### Searching crystals of three elements for a target maximum zone-centre phonon frequency without LO shift

Can one of 13 crystals of three elements reach a maximum zone-centre phonon frequency without LO shift of 527 cm⁻¹? A match within 10 cm⁻¹ counts. We test candidates one after another with PBE+D3(BJ), run in GPAW 26.7.0. The mean atomic mass of every candidate is already known. The table lists it.

| candidate | mean atomic mass (u) |
|---|---|
| Ga2TeSe (P-6m2) | 86.50 |
| Li3SI (R3) | 35.96 |
| SiPbP2 (R3m) | 74.31 |
| Ca2ZnAs2 (I4/mmm) | 59.08 |
| GaInAs2 (R3m) | 83.60 |
| Hf2Se3S (P3m1) | 104.33 |
| Al4Se3S (P3m1) | 47.11 |
| Sb2I3Cl3 (P31m) | 91.32 |
| GaInSe2 (R3m) | 85.62 |
| TaReS4 (Pm) | 82.57 |
| LiSbSe2 (P4/nmm) | 71.66 |
| LiAlI4 (P-4m2) | 90.25 |
| HfSnS4 (P2/m) | 70.91 |

For crystals of three elements, earlier results point one way. When the mean atomic mass is higher, the maximum zone-centre phonon frequency without LO shift is mostly lower. That helps decide which candidate to try.

We start with Ca2ZnAs2. The result is 331 cm⁻¹. The result is below the target. We turn to a crystal with a lower mean atomic mass: Li3SI, at 35.96 u. Its result is 530 cm⁻¹. So the search has found its crystal. It took two runs.